Which pressure brings the mean nearest-neighbour distance of LuH2 (fluorite) to 2.1458 Å, give or take 0.0030 Å? The calculations below, done with r2SCAN in the unnamed code, settle it. As for the grid, it covers 0, 2, 4 and 8 GPa and nothing in between, since no other settings could be run.

Starting at 0 GPa, the result is 2.1619 Å.
So far the result is too high, and pressure usually brings the atoms closer together. That points to 2 GPa, and running it gave 2.1477 Å.
Done: 2 GPa gives 2.1477 Å, close enough to 2.1458 Å, after two runs.